### Setting the lattice parameter a of W (bcc) through adjustment of the share of W replaced by Nb

This section determines, by PBEsol calculations in VASP 6.6.1, the share of W replaced by Nb that brings the lattice parameter a of W (bcc) to 3.159 Å with a tolerance of 0.001 Å. The set of permitted settings is limited to 0, 3.12, 6.25 and 12.5 %, and any run must use one of these.

At 12.5 %, the starting point, the result is 3.167 Å. The first run was made at one end of the range of settings, and its value came out too high. Only settings on one side of it therefore remain, so 3.12 % was run next, giving 3.159 Å. With this the target of 3.159 Å is met to within tolerance, and no further runs are needed.